A value of the biaxial strain in the (001) plane is sought for which MgGeSb2 (Pna2_1) has a band gap of 1.041 eV, within 0.010 eV. The band gap is calculated with r2SCANh using VASP. Structural relaxation was carried out in advance with PBEsol. No settings other than -1, -0.5, 0 and +0.5 % are available for runs.

The first run, at 0 %, gives 1.125 eV.

The value is above the target, and the direction of change is not yet known, so +0.5 % is tried next. It gives 1.175 eV.

The last two runs, joined by a straight line, put the target at roughly −0.84 %. The run is made at −1 %, the nearest available setting, and gives 0.981 eV.

From a straight line through the two latest points, the target is expected at about −0.54 %. A run at −0.5 %, the nearest possible setting, gives 1.034 eV.

The result agrees with the target, 1.041 eV, to within the tolerance. The search is therefore stopped.

In the table below, each run is given in the order in which it was performed.

```
strain (%)	band gap (eV)
0	1.125
0.5	1.175
-1	0.981
-0.5	1.034
```